**Setting the minimum direct gap of KMgF3 (cubic perovskite) by varying the strain along [110] under uniaxial stress**

At which strain along [110] under uniaxial stress does the minimum direct gap of KMgF3 (cubic perovskite) reach 11.688 eV, within 0.008 eV? Runs with G0W0@PBE in ABINIT 10.8.3 answer this. The crystal structures were relaxed beforehand with PBEsol. Runs are restricted to -1.5, 0, +1.5 and +3 %, and the search is confined to these settings.

The first run, at +3 %, gives 11.456 eV. The opening run, at the extreme setting, gave a value below the target. That leaves settings on a single side, and +1.5 % came next, with a result of 11.578 eV. Drawing a straight line through the last two results puts the target near +0.1 %. The run at 0 %, the nearest setting, gives 11.688 eV. That result is within the tolerance, and the search stops after three runs.